**Matching a set work function within a group of films with (010) faces that contain silicon**

Which of 14 films with (010) faces that contain silicon has a work function of 4.79 eV, within 0.05 eV? We calculate the work function for one candidate at a time. Each run uses PBEsol in VASP. Previous calculations provide the mean nearest-neighbour distance for all candidates. They are listed in the following table.

```
candidate       crystal structure                     film  mean nearest-neighbour distance (Å)
TiVSi2(010)                  Cmmm                    8.4 Å                                2.511
TaWSi2Ge2(010)               Amm2                    9.3 Å                                2.590
NiPt5Si3(010)                Amm2                   16.9 Å                                2.385
TiWSi2(010)                     –    8 Å, W at the surface                                2.618
Ta2WMoSi8(010)               Cmm2                    8.0 Å                                2.530
PdPtSi(010)                  Amm2                   14.9 Å                                2.409
NiRuSiGe(010)              Pmn2_1                   16.5 Å                                2.353
ZrWSi2(010)                Pmc2_1                   14.9 Å                                2.514
ZrTiSi2(010)               P2_1/m                    7.4 Å                                2.493
Ti2Al3Si(010)                   –  12 Å, Si at the surface                                2.715
HfPtSi2(010)               Pmc2_1                   20.4 Å                                2.533
TiPdSi2(010)               P2_1/m                    7.0 Å                                2.414
HfPdSi(010)                  Pnma                    3.9 Å                                2.542
PdPtSiGe(010)              P2_1/m                    3.6 Å                                2.404
```

Among films with (010) faces that contain silicon, a larger mean nearest-neighbour distance mostly goes with a smaller work function. This is known from earlier results. It guides the choice of candidates.

1. We start with Ta2WMoSi8(010). The result is 4.33 eV.
2. The result is below the target. The next candidate should have a smaller mean nearest-neighbour distance. We take TiPdSi2(010), whose mean nearest-neighbour distance is 2.414 Å. It gives 4.54 eV.
3. The last result is too low. We therefore try NiPt5Si3(010), whose mean nearest-neighbour distance of 2.385 Å is smaller. This gives 5.20 eV.
4. A linear estimate from the last two results points to a mean nearest-neighbour distance near 2.403 Å. The closest remaining candidate is PdPtSiGe(010) (2.404 Å). The result is 4.76 eV.

The result is close enough to the target. This crystal is the answer.